Which biaxial strain in the (001) plane brings the strain normal to the plane of In2CO (P4/mmm) to 1.57 %, within 0.10 %? The answer is sought with PBE in GPAW. Calculations are available only at the following settings: -2, -1, +1 and +2 %.

At -1 %, the result is 0.78 %. The value so far is too low. Since a crystal that is stretched in a plane usually gets thinner across it, the next run moves to -2 %, which gives 1.58 %. That falls within the tolerance, which ends the search. It took two runs in total.